Using PBE in VASP, we search for the share of K replaced by Na at which the lattice parameter a of K2Se (antifluorite) equals 7.3555 Å within 0.0500 Å. At present, runs can be done only at 0, 25, 50, 75 and 100 %.

Starting at 100 % gives 6.8440 Å. Result of the first run: too low, at the end of the range of settings. The search therefore continues on the one remaining side, with 75 %, which gives 7.1006 Å. By a straight line through the last two points, the target lies near 50 %. At 50 %, the closest available, the result is 7.3506 Å. The result meets the target of 7.3555 Å within tolerance, and the search is complete.